Calculations with PBEsol in VASP 6.6.1 locate the pressure that brings the volume per atom of In4Cu (C2/m) to 20.7 Å³, within 0.2 Å³. Results are available solely for 0, 1.5, 3 and 6 GPa.

A first calculation at 0 GPa yields 22.4 Å³.

The value so far is too high. Since pressure lowers the volume per atom, the next run uses 1.5 GPa, which gives 21.7 Å³.

A linear estimate places the target at about 3.6 GPa. The run at the nearest setting, 3 GPa, yields 21.2 Å³.

Continuing in the same direction to 6 GPa gives 20.4 Å³.

Between the neighbouring settings 3 GPa and 6 GPa, the result passes 20.7 Å³, but neither setting comes within the tolerance. 6 GPa comes closest, with 20.4 Å³. A linear estimate puts the target at about 4.9 GPa.